Biaxial strain in the (100) plane needed for the target volume per atom of WMo (Cmmm)

This report tracks a search for the biaxial strain in the (100) plane that brings the volume per atom of WMo (Cmmm) to 15.69 Å³ within 0.04 Å³, using PBE in ABINIT. The available settings are limited to -3, -2, -1 and 0 %.

Run 1 at 0 % gives 15.98 Å³. It is known that stretching a crystal usually gives it more volume. With the value too high, the next setting is -1 %, and it gives 15.78 Å³. The change went the right way but not far enough. Moving on to -2 % gives 15.58 Å³. Outcome: no suitable setting. The results for the neighbours -2 % and -1 % enclose 15.69 Å³, both outside the tolerance. -1 % is closest, giving 15.78 Å³. The line through both results meets the target at roughly -1.5 %.